## Identifying a crystal among crystals that contain oxygen with a required volume per atom

Which of 16 crystals that contain oxygen has a volume per atom of 15.0 Å³, within 0.5 Å³? The volume per atom is calculated for one candidate at a time with MACE-MPA-0 in MACE. The mean atomic mass of each candidate is already known and is listed below.

| candidate | mean atomic mass (u) |
|---|---|
| SrO2 (I4_1/amd) | 40 |
| Ba3Zr2SnO9 (Cmmm) | 57 |
| BaCaRu2O6 (P4/mmm) | 48 |
| MgSc2ZrO6 (P2_1/c) | 30 |
| K2ZrZnO4 (F-43m) | 37 |
| CuO (zinc blende) | 40 |
| Sr4ZrHfTi2O12 (I4/mmm) | 45 |
| BaHfTi2O7 (Imma) | 48 |
| MgCu2O4 (I4_1/a) | 31 |
| MgZrO3 (I4/mcm) | 33 |
| Ba7CaZr8O24 (Pm-3m) | 53 |
| Cs2CuAuO2 (C2/m) | 93 |
| TiO2 (Pbcn) | 27 |
| MnFeAs2O6 (Cm) | 36 |
| SrCaHfTaO6 (I-4) | 58 |
| YMgNO (P4/mmm) | 36 |

Previous calculations on crystals that contain oxygen show that a larger volume per atom is mostly found together with a higher mean atomic mass. The next candidate is chosen with this in mind.

BaCaRu2O6 is calculated first. Its volume per atom is 12.8 Å³.

The result is too low, so a crystal with a higher mean atomic mass is taken next: Ba3Zr2SnO9, with a mean atomic mass of 57 u. It gives 15.2 Å³.

This crystal therefore meets the requirement, and the search concludes after two runs.